In this part I wanted to find out at which biaxial strain in the (001) plane the density of LaIrSi3 (I4mm) reaches 7.945 g/cm³, within 0.010 g/cm³. To answer this I ran calculations with LDA in VASP 6.6.1. Only -3, -2, -1 and 0 % could be used as settings in my runs.

At 0 %, where I began, the value came out as 7.841 g/cm³. Because stretching a crystal usually lowers its density, and my value was too low, I tried −2 % next and obtained 8.037 g/cm³. A straight line through the last two runs reaches the target at about −1.1 %. The nearest setting I could use was −1 %, and it gave 7.938 g/cm³. Since this lies within the tolerance, I took it as the final result and stopped.

All of the runs from this section are summarised below in the order they were made.

```
strain (%)  density (g/cm³)
0                     7.841
−2                    8.037
−1                    7.938
```